**A search through crystals of space group C2/m for a wanted net spin moment per atom**

The question in this part is which of 14 crystals of space group C2/m has a net spin moment per atom of 0.252 μB, within 0.030 μB, where the net spin moment per atom is calculated for one candidate at a time with PBE in VASP 6.6.1. For each of the candidates, the volume per atom had already been calculated previously, and the values are listed below.

```
candidate     volume per atom (Å³)
Ni3Pd                         12.1
HfNbV2O8                      11.3
Na2IrO3                       11.7
Zr2HfVS8                      22.3
LaTiFe4Si4                    14.6
MnCdTe2                       26.4
Mg2MnAl2Ga                    16.8
Fe7Co                         11.5
KCrF3                         15.2
CoCu2                         11.7
K4GaNi8                       19.0
MnZnTe2                       24.0
Mn4ZnO8                       11.4
La3Ni2Pd5As4                  18.6
```

Since earlier results for crystals of space group C2/m show that a larger volume per atom generally comes with a smaller net spin moment per atom, this was used as a guide in the search.

The first calculation was done for KCrF3, and the result is 0.800 μB. This is too high, so the next candidate should have a larger volume per atom: K4GaNi8, with a volume per atom of 19.0 Å³, which gives 0.259 μB. This value is sufficiently close to the target, so this crystal is the one the search was aiming for.